Adjustment of the biaxial strain in the (0001) plane for a chosen band gap of LaFe2BiO6 (R3)

The question here is at which biaxial strain in the (0001) plane the band gap of LaFe2BiO6 (R3) reaches 0.44 eV, within 0.01 eV. I answered it with r2SCAN calculations in VASP. I could run the calculations only at the following settings: -1.6, -0.8, 0, +0.8 and +1.6 %.

The first run, at 0 %, gave 0.40 eV. The result lay below the target, and with only one run the direction was unclear. A run at +0.8 % gave 0.44 eV. The result meets the target of 0.44 eV within the tolerance, which ended the search after two runs.